At which biaxial strain in the (0001) plane does the in-plane stress of MnBi2Te4 (R-3m) reach 1.7 GPa, within 0.2 GPa? This is determined by calculations with rev-vdW-DF2 in VASP. No settings other than -3, -1.5, +1.5 and +3 % were considered in the calculations.

At -3 %, the first run yields -2.1 GPa. The next run used +1.5 %, which gave 0.9 GPa. This setting was chosen on the side indicated by physics, since more stretching needs more tensile stress and the preceding value was too low. The target is estimated at about +2.7 % by a straight line through the two latest runs. The nearest setting that can be used is +3 %, and it gives 1.8 GPa. The target 1.7 GPa is thereby reached within the tolerance, and no further runs were made.